### Finding a target Young's modulus among crystals that contain gallium

The runs below search 9 crystals that contain gallium for one whose Young's modulus is 111.39 GPa, allowing 1.00 GPa either way. Each run covers one candidate and uses PET-MAD-S 1.6 in UPET 0.3.1.

Earlier calculations give the formation energy for every candidate, as shown in the following table.

| candidate | structure | formation energy (eV/atom) |
|---|---|---|
| Ga3As2P | Imm2 | -0.46 |
| LaGa3Ag | I-4m2 | -0.58 |
| Al4GaAs2P3 | Imm2 | -0.64 |
| Al3GaSb3P | Cm | -0.31 |
| GaIn3Sb3P | Pmm2 | -0.22 |
| Ga2In2SbAsP2 | Cm | -0.33 |
| AlGaInAs2P | Pm | -0.48 |
| GaIn2SbAs2 | I-4m2 | -0.30 |
| Ga2InAsP2 | P3m1 | -0.40 |

Among crystals that contain gallium, earlier results suggest that the Young's modulus mostly falls as the formation energy rises. The search uses this to choose the next candidate.

The search starts with LaGa3Ag, whose Young's modulus turns out to be 95.90 GPa. That is below the target. The next candidate therefore has a lower formation energy: Al4GaAs2P3, at -0.64 eV/atom, which gives 110.83 GPa. With this result the search is complete. It took two runs in total.